This search looks among 9 crystals of space group Pmma for one whose Fermi velocity is 3.2 ×10⁵ m/s within 0.1 ×10⁵ m/s, calculating candidates one by one with PBE in CP2K. The table below gives the mean nearest-neighbour distance of each candidate, taken from earlier calculations.

| candidate | mean nearest-neighbour distance (Å) |
|---|---|
| NbIr | 2.773 |
| PtMo | 2.753 |
| CuW | 2.639 |
| NbAg | 2.780 |
| IrW | 2.730 |
| PtW | 2.758 |
| NbCd | 2.836 |
| NbRh | 2.763 |
| NbHg | 2.926 |

Previous results for crystals of space group Pmma suggest that their Fermi velocity mostly falls as the mean nearest-neighbour distance rises, being lower where the mean nearest-neighbour distance is larger. This relation guided which candidates were tried.

For the first candidate, NbAg, the calculation gives 4.6 ×10⁵ m/s.

With the result too high, the search moves to NbHg, whose mean nearest-neighbour distance of 2.926 Å is larger, and obtains 3.2 ×10⁵ m/s.

The search ends with NbHg, whose result of 3.2 ×10⁵ m/s meets the target of 3.2 ×10⁵ m/s, after two runs.